The target is a minimum optical phonon frequency of 73 cm⁻¹ for Al2GaP2N (P3m1), within 1 cm⁻¹. The setting to vary is the pressure. Each run uses PET-OMAD-S+D3(BJ) in UPET. The search is limited to the settings 0, 1.5, 3 and 4.5 GPa.

The first run is at 0 GPa. It gives 78 cm⁻¹.

An extreme setting was tried first. The value there is too high. Only one direction is left open. Setting 3 GPa is run next. It yields 73 cm⁻¹. This is within the tolerance. The search ends.